**Search over biaxial strain in the (001) plane for a target strain normal to the plane of KNaLi2Se2 (P4mm)**

The question addressed was at what biaxial strain in the (001) plane the strain normal to the plane of KNaLi2Se2 (P4mm) would be -2.30 %, with a tolerance of 0.30 %. It was answered by a series of PET-OMat-S calculations in UPET 0.3.1. The calculations were restricted to -2, -1, +1 and +2 %, and no other settings were available.

The search began at -2 %, where the result was 3.72 %. The current value was too high, and because a crystal that is stretched in a plane usually gets thinner across it, the search turned to the side this implied. At +1 % the result was -1.26 %.

A linear estimate from the last two runs placed the target near +1.6 %. The run was made at the closest available setting, +2 %, and gave -2.35 %. This value satisfied the tolerance set for the target, and the search finished after three runs in total.

All runs from the preceding account are collected in the table below, in chronological order.

```
strain (%)	normal strain (%)
-2	3.72
1	-1.26
2	-2.35
```